Here the question is which of 13 crystals of space group Cm reaches a minimum direct gap of 2.6 eV within 0.1 eV, answered by calculating one candidate at a time with r2SCAN in VASP. For reference, the table below lists the volume per atom of all candidates, taken from earlier calculations.

```
candidate     volume per atom (Å³)
Zn5PbSe3S3                  23.282
Mg2ZnCdSeS3                 23.274
Y3Sc2InN6                   13.294
Zn4TeSeS2                   22.472
Hg5PbSe3S3                  29.006
Al4Ga3InN8                  11.385
Ge2TeS                      24.780
Al2In4Sb3As3                29.613
Cd5PbSe3S3                  28.457
Si2Ge2Sn                    23.777
AlGa5As2P4                  21.085
AlGaInN3                    12.297
Ge2Sb2Se5                   26.693
```

In earlier results for crystals of space group Cm, a larger volume per atom usually came with a smaller minimum direct gap. Candidates were selected with this in mind.

For Hg5PbSe3S3, the first candidate, the result is 0.3 eV. Since the value falls short, a candidate with a smaller volume per atom comes next. That is Al4Ga3InN8 (11.385 Å³), which gives 2.6 eV. The search thus ends with this crystal, which meets the target within the tolerance.